The goal is a density of 4.874 g/cm³ for InP (zinc blende), give or take 0.010 g/cm³. The question is what pressure gets there. We use PBEsol calculations in Quantum ESPRESSO to find out. Runs were possible at a fixed set of settings only. These were 0, 1, 2 and 3 GPa.

At 0 GPa, the calculation gives 4.779 g/cm³. The search tries 1 GPa next and gets 4.848 g/cm³. The reason for this choice is simple. The value was too low, and pressure raises the density.

We keep going the same way, to 2 GPa. That gives 4.914 g/cm³. No setting hits the target. 1 GPa and 2 GPa sit next to each other, and their results bracket 4.874 g/cm³. Both miss by more than the tolerance allows. 1 GPa comes closest, at 4.848 g/cm³. Drawing a straight line between them puts the target near 1.4 GPa.